The strain along [11-20] under uniaxial stress at which the transverse strain of ScAlGa2O6 (R3) equals 0.15 %, to within 0.03 %, is found by calculations in MACE with MACE-MPA-0. The set of settings for which results can be obtained is limited to -1, -0.5, +0.5 and +1 %.

Starting at +1 % gives -0.31 %.

The value so far is too low. Since a crystal that is stretched in one direction usually shrinks across it, the next run uses -0.5 %. It gives 0.16 %.

This meets the target 0.15 % within the tolerance. The search ends, having taken two runs.